For NiPtSiGe (Pm), I need the pressure that brings the lattice parameter c to 5.93 Å, within 0.01 Å. The runs use PBE in Quantum ESPRESSO 7.5. My choice is limited to 0, 5, 10 and 15 GPa.

At 0 GPa the result is 5.99 Å.

Current result: too high. Because pressure usually shortens the lattice parameters, the next setting is 10 GPa. It gives 5.86 Å.

Drawing a straight line through the last two results, I expect the target at about 4.6 GPa. At 5 GPa, the nearest setting, the result is 5.92 Å.

This result is within the tolerance, so no further runs are needed.